For WO3 (P4/nmm), the band gap depends on isotropic strain. Which value gives 0.52 eV, within 0.01 eV? PBEsol calculations in the unnamed plane-wave code decide. Each run must use one of the listed settings. These are -2.67, -0.7, 0 and +1.72 %.

The first run, at 0 %, gives 0.57 eV. Too high, then. With one run, the direction is not yet clear. We try -2.67 % next and get 0.61 eV. This step made things worse. A run on the other side, at +1.72 %, gives 0.52 eV. Close enough. The target of 0.52 eV is reached, and the search ends after three runs.

Here are the runs, in the order in which they were carried out.

```
strain (%)  band gap (eV)
0                    0.57
-2.67                0.61
1.72                 0.52
```